The goal is a lattice parameter a of 4.575 Å for TiC (rock salt), within 0.020 Å. We change the share of Ti replaced by Hf and calculate the lattice parameter a with SevenNet-0, using SevenNet. Pick the setting from this list: 0, 33.3, 66.7 and 100 %. Other values cannot be run.

At 33.3 %, the first run gives 4.457 Å. The value is too low. We do not yet know the direction. A second run at 100 % gives 4.650 Å. A straight line through the last two points crosses the target near 74 %. The closest setting we can run is 66.7 %. It gives 4.561 Å. We are close enough to 4.575 Å now, so we stop. In total we made three runs.